Here's the question. We have 10 crystals of three elements. Which one has a minimum direct gap of 1.250 eV, within 0.050 eV? We calculate the minimum direct gap with LDA in GPAW, one candidate at a time. Before these runs, the structures had already been relaxed, using rev-vdW-DF2. For each candidate we already know the mean atomic mass. Here it is:

| candidate | mean atomic mass (u) |
|---|---|
| Mo2Te3Se (P3m1) | 108.9 |
| Sn3PbO4 (Cm) | 78.4 |
| Sn2SeS3 (P3m1) | 68.8 |
| PbTiO3 (P4mm) | 60.6 |
| CdBi4Te7 (P-3m1) | 153.5 |
| ZnPbS2 (P3m1) | 84.2 |
| MgSn5O6 (P4mm) | 59.5 |
| AlB2N3 (Fmm2) | 15.1 |
| W3MoSe8 (P-6m2) | 106.6 |
| SnPbO2 (Imma) | 89.5 |

Earlier results for crystals of three elements show a pattern. Those with a higher mean atomic mass mostly have a smaller minimum direct gap. We use that to pick the next candidate.

The first run is Mo2Te3Se, and it gives 0.837 eV. Below target. Next is ZnPbS2, whose mean atomic mass is lower, at 84.2 u. We get 1.260 eV. So this is the crystal we were looking for.